Goal for C (diamond): find the share of C replaced by Si at which its lattice parameter a reaches 3.5571 Å, within 0.0900 Å. We calculate this with PET-OMat-S in UPET. The available settings are limited to 0, 62.5, 87.5 and 100 %, and the answer must be sought among these.

At 100 % the first run comes out at 5.4668 Å.

Since the first run already used an extreme setting and its value was too high, the search can only move one way. 62.5 % is next and gives 4.6665 Å.

Going by a linear estimate, about 11 %. The nearest setting is 0 %, giving 3.5738 Å.

That is within the tolerance, so the search stops here after three runs.